A target band gap among crystals that contain indium

The workflow calculates the band gap of 13 crystals that contain indium, one at a time. It stops when a result lies within 0.100 eV of 2.177 eV. The calculations use HSEsol in VASP 6.6.1. Before these calculations, the structures had been relaxed with PBE. Each candidate's mean atomic mass is available before the search starts. The values are as follows.

| candidate | structure | mean atomic mass (u) |
|---|---|---|
| Sc2InN3 | C2/m | 41.13 |
| InSb | zinc blende | 118.29 |
| InBi | zinc blende | 161.90 |
| AlInP2 | P-4m2 | 50.94 |
| Al2InSb2N | I-4m2 | 71.05 |
| In2CdSe4 | Aem2 | 93.99 |
| ScAlInN3 | Cm | 38.13 |
| Y2AlInN4 | I-4m2 | 46.96 |
| InCuO2 | P6_3/mmc | 52.59 |
| Al2InAsP2 | P3m1 | 50.94 |
| YSc2InN4 | Pmm2 | 43.71 |
| In4AsP3 | I2_12_12_1 | 78.39 |
| In2O3 | R-3c | 55.53 |

Among crystals that contain indium, a higher mean atomic mass mostly goes with a smaller band gap. The search uses this to choose the next candidate.

Y2AlInN4 is calculated first. It gives 2.565 eV. The value exceeds the target. A crystal with a higher mean atomic mass is chosen next: InCuO2, at 52.59 u. It gives 1.474 eV. The result lies below the target. The search moves to a lower mean atomic mass. The next candidate is AlInP2, with 50.94 u. It yields 2.222 eV. This crystal meets the tolerance. The search among candidates is complete.